Using mBJ in VASP 6.6.1, I searched for the strain along [001] under uniaxial stress at which the calculated minimum direct gap of ZnGeN2 (Pna2_1) equals 3.03 eV to within 0.01 eV. The crystal structures were relaxed beforehand with r2SCAN. Calculations can be carried out only at the following settings: -1, 0, +1 and +2 %.

I began at +2 % and obtained 2.81 eV.
My first run, at an end of the range of settings, fell short of the target. With every remaining setting on one side of it, I continued with 0 % and obtained 2.96 eV.
A linear estimate from the last two runs places the target near -0.9 %. I therefore ran at -1 %, the closest setting available, and obtained 3.03 eV.
This is close enough to 3.03 eV to fall within the tolerance, so no further runs were needed.